**Selecting from crystals that contain aluminium by effective hole mass**

The task is to find, among 8 crystals that contain aluminium, one whose effective hole mass is 1.60 mₑ to within 0.06 mₑ. Each candidate is calculated in turn with RPBE in Quantum ESPRESSO. Before these calculations, the structures had been relaxed with PBEsol, which is not the method used for the values here. Before starting, it helps to look at what is already known. The band gap of each candidate has been calculated before and is given below.

| candidate | band gap (eV) |
|---|---|
| Al2AsP (R3m) | 1.4 |
| Al2Ga2InP5 (R3m) | 1.4 |
| ScAlBi2O6 (R3m) | 2.7 |
| Al2GaSb3 (I-4m2) | 0.8 |
| Al2GaAs3 (I-4m2) | 1.4 |
| MgAlInO4 (R3m) | 2.8 |
| Al2SbAs (Pmn2_1) | 0.9 |
| Al5As4P (R3m) | 1.5 |

For crystals that contain aluminium, earlier results give a useful rule: the band gap and the effective hole mass mostly rise together, so a larger band gap points to a larger effective hole mass. We let this guide the search.

1. For Al5As4P, our first candidate, the calculation gives 0.29 mₑ.
2. Too low. We therefore choose ScAlBi2O6, with a larger band gap of 2.7 eV, and obtain 1.59 mₑ.

This crystal is the one we were looking for, since its result lies within the tolerance of the target.